Using the pressure to bring the Grüneisen parameter of InAs (zinc blende) to a wanted value

Using VASP and PBEsol, we search for the pressure at which InAs (zinc blende) reaches a Grüneisen parameter of 0.278 within 0.030. Calculations are available only at the following settings: 0, 1.5, 3 and 4.5 GPa.

A first calculation at 0 GPa returns 0.602.

Our first choice was an extreme setting, and it produced a value that is too high. Only one side of the range is left to search. Running 3 GPa gives 0.334.

Moving further in the same direction, to 4.5 GPa, we obtain 0.178.

Here the search ends without success. The results for 3 GPa and 4.5 GPa, two neighbouring settings, bracket the target of 0.278, and neither is close enough. We report 3 GPa as the closest, with 0.334. A straight line between the two would reach the target at about 3.5 GPa.

For reference, all runs from this exercise are collected here in the order they were carried out.

| pressure (GPa) | Grüneisen parameter at 300 K |
|---|---|
| 0 | 0.602 |
| 3 | 0.334 |
| 4.5 | 0.178 |